## Candidates for a target density among crystals that contain zinc

The task is to find which of 9 crystals that contain zinc has a density of 5.94 g/cm³, within 0.20 g/cm³. Single-candidate runs with AM05 in Quantum ESPRESSO are used. For all candidates the mean atomic mass is available in advance, as listed below.

```
candidate    structure  mean atomic mass (u)
ScZnInO4           R3m                  41.3
ZnAg3       Cu3Au type                  97.2
ZnAu         NiAs type                 131.2
MgZn2O3          I-4m2                  33.8
ZrZnCu2Se4       I-42m                  74.9
ZrZnAg2Se4       I-42m                  86.0
Zn2TeS             R3m                  72.6
ZnPbSeS         P4/mmm                  95.9
ZnS           wurtzite                  48.7
```

Earlier results for crystals that contain zinc show that those with a higher mean atomic mass mostly have a higher density. This guides the choice of candidates. First, ZnS is calculated, giving 4.20 g/cm³. This is too low, so a crystal with a higher mean atomic mass is next: Zn2TeS, with a mean atomic mass of 72.6 u. It gives 5.11 g/cm³. By a linear estimate, the target corresponds to a mean atomic mass of roughly 94.4 u. Of those left, ZnPbSeS, at 95.9 u, is the closest and yields 7.09 g/cm³. A straight line through the previous two results gives a mean atomic mass of about 82.4 u for the target. Next is ZrZnAg2Se4 (86.0 u), the nearest remaining, with 5.56 g/cm³. Search ended without a match. From the results obtained and the search rule, the wanted crystal should have a mean atomic mass between 86.0 u and 95.9 u. No untried candidate falls in this interval. Closest result: ZrZnAg2Se4, with 5.56 g/cm³.